At which pressure does the mean nearest-neighbour distance of Al2TeS (Fmmm) come to 2.5536 Å within 0.0009 Å? This was determined from a series of r2SCAN calculations performed with VASP 6.6.1. Runs are available at 0, 1, 2 and 3 GPa and at no other settings.

We began at 0 GPa, which yields 2.5663 Å. The current value is too high. As pressure usually brings the atoms closer together, the appropriate next setting is 1 GPa, and this yields 2.5593 Å. A straight line through the last two runs reaches the target at about 1.8 GPa. The nearest available setting is 2 GPa, which gives 2.5532 Å. This lies within the tolerance, and the search ends here.

The following table gives every run mentioned above, in the sequence in which the runs were carried out.

| pressure (GPa) | mean nearest-neighbour distance (Å) |
|---|---|
| 0 | 2.5663 |
| 1 | 2.5593 |
| 2 | 2.5532 |